## Which pressure gives Al3GaSb4 (P-4m2) the wanted mean nearest-neighbour distance

At which pressure does Al3GaSb4 (P-4m2) have a mean nearest-neighbour distance of 2.564 Å, within 0.005 Å? The calculations below, done with PET-MAD-S 1.6 in UPET 0.3.1, answer this. The available settings for runs are 0, 2, 4 and 8 GPa, and no others.

Starting at 4 GPa gives 2.611 Å.
The value so far is too high. Since pressure usually brings the atoms closer together, the next run was 8 GPa, which gave 2.564 Å.
That is within the tolerance of the target, so the search ends here.